The pressure is varied for ScTaGe2O6 (Fm-3m). The aim is a band gap of 2.668 eV, with a tolerance of 0.010 eV. VASP 6.6.1 computes each run with mBJ. All structures had been relaxed with PBE before this step. We can run the calculation at 0, 4, 8, 12 and 16 GPa, and at no other setting.

The search begins at 0 GPa. This gives 2.593 eV.

An extreme setting was tried first. The value there is too low. Only one direction is left open. Setting 4 GPa is run next. It yields 2.671 eV. This is within the tolerance. The search ends.